### Worked exercise: setting the estimated Vickers hardness of AlGa4Sb5 (Imm2) through the share of Sb replaced by As

Task: find the share of Sb replaced by As that gave AlGa4Sb5 (Imm2) an estimated Vickers hardness of 4.88 GPa, to within 0.10 GPa. The calculations were done with MACE-MPA-0 in MACE. The available settings were 40, 60, 80 and 100 %, and no calculations were made between or beyond them.

The search started with a run at 60 %, which gave 4.30 GPa. Too low, but one run alone did not reveal which way to move. A run at 80 % followed and gave 4.57 GPa. Moving the right way but not far enough, we took a further step to 100 %. It gave 5.09 GPa. The runs for 80 % and 100 %, neighbours among the available settings, lay on either side of 4.88 GPa. Both were outside the tolerance, so no setting was found. The nearer result was 5.09 GPa for 100 %. Along a straight line between the two results, the target would have been reached at about 92 %.